We look for a crystal among 10 crystals that contain nitrogen whose effective hole mass is 0.7 mₑ, to within 0.1 mₑ. Each candidate is calculated separately with PBE, using FLEUR. The crystal structures had been relaxed with PBEsol before these calculations. The table below lists the minimum direct gap of each candidate, known from earlier calculations.

```
candidate          minimum direct gap (eV)
ZnSiN2 (P3m1)                        0.782
Y4InN5 (R-3m)                        1.176
Sc2GaN3 (I4/mmm)                     0.473
ScAlN2 (P-4m2)                       2.947
AlIn2N3 (I-4m2)                      0.554
ScInN2 (P-4m2)                       1.976
Sc2Al2InN5 (R-3m)                    1.716
AlB2PN2 (I-4m2)                      1.203
YAl2GaN4 (P-42m)                     2.576
YSc2InN4 (P4mm)                      0.401
```

Previous results for crystals that contain nitrogen suggest a rule we can use here: a larger minimum direct gap mostly comes with a larger effective hole mass. We pick candidates accordingly.

For Sc2GaN3, the first candidate, the effective hole mass is 0.3 mₑ.

We are below the target and go to a larger minimum direct gap: the calculation for Y4InN5, with a minimum direct gap of 1.176 eV, yields 0.5 mₑ.

A straight line through the last two results puts the target at a minimum direct gap of about 1.879 eV. Of the remaining candidates, ScInN2 (1.976 eV) comes nearest. It gives 1.1 mₑ.

Linear estimate from the last two points: a minimum direct gap of about 1.443 eV. The closest remaining candidate is AlB2PN2, at 1.203 eV, and it yields 0.4 mₑ.

From a linear estimate through the two most recent results, the target should lie at a minimum direct gap of about 1.534 eV. The next candidate is Sc2Al2InN5, with 1.716 eV, and it gives 0.6 mₑ.

Hence this crystal is the one we set out to find, and the search ends.